The aim here is to find the biaxial strain in the (100) plane at which Hg4PbS5 (Imm2) has a density of 6.749 g/cm³, give or take 0.010 g/cm³, using calculations with PBE in Quantum ESPRESSO 7.5. Only certain settings are open to the calculations here, namely -2, -1, 0, +1 and +2 %.

Starting at 0 %, we obtain 6.782 g/cm³. At this point the value is too high. It is well established that stretching a crystal usually lowers its density, so +1 % is the sensible next step. It gives 6.717 g/cm³. No setting meets the target of 6.749 g/cm³. It lies between the values for the adjacent settings 0 % and +1 %, and both fall outside the tolerance. +1 % comes closest, with 6.717 g/cm³. A simple linear interpolation puts the crossing point at around +0.5 %.